Sought: the biaxial strain in the (010) plane that gives FeCoB2 (Pmn2_1) a volume per atom of 7.656 Å³ ± 0.010 Å³. Method: MACE-MPA-0. Program: MACE 0.3.16. Calculations are available only at -1.5, -0.75, 0, +0.75 and +1.5 %.

The first run, at -1.5 %, gives 7.598 Å³.

It is known that stretching a crystal usually gives it more volume. As the value so far is too low, the search continued with 0 %. The result was 7.721 Å³.

By a linear estimate from the two latest runs, the target lies at about -0.79 %. The run is made at -0.75 %, the nearest possible setting, and gives 7.658 Å³.

This satisfies the tolerance for the target value 7.656 Å³, and the search ends after three runs.